We want the thickness of a film with (0001) faces at which Co (hcp) has a density of states near the Fermi level of 1.00 states/eV per atom, give or take 0.02 states/eV per atom. To find it we run WC calculations with FLEUR MaX-R8.1. All crystal structures had been relaxed with PBE before these calculations were run. Now, runs can be done at 6, 10.1, 14.1 and 18.1 Å, but not at any other setting.

Our opening run at 14.1 Å yields 0.91 states/eV per atom. The value falls short, and with only one point we don't know which way to go. A second run at 6 Å gives 1.21 states/eV per atom. The results at 6 Å and 14.1 Å bracket the target. Running at 10.1 Å, between the two, gives 0.99 states/eV per atom. This lands close enough to 1.00 states/eV per atom, so we are done after three runs.